On the share of Pt replaced by Pd at which CoNiPt2 (Cmmm) attains a prescribed longitudinal speed of sound

At what share of Pt replaced by Pd does the longitudinal speed of sound of CoNiPt2 (Cmmm) come to 4.692 km/s, within a tolerance of 0.020 km/s? This is settled by calculations at the EAM level in LAMMPS 22 Jul 2025. Calculations are, however, available only at 25, 50, 75 and 100 %, so the answer must be drawn from these settings alone.

The first run, at 50 %, gives 4.615 km/s. To learn how the value responds, a second calculation is carried out at 75 %, the first having come out too low. It yields 4.694 km/s. With the target met to within the tolerance, nothing further is required. An interpolation between the calculated points puts the exact value of 4.692 km/s at roughly 74.4 %.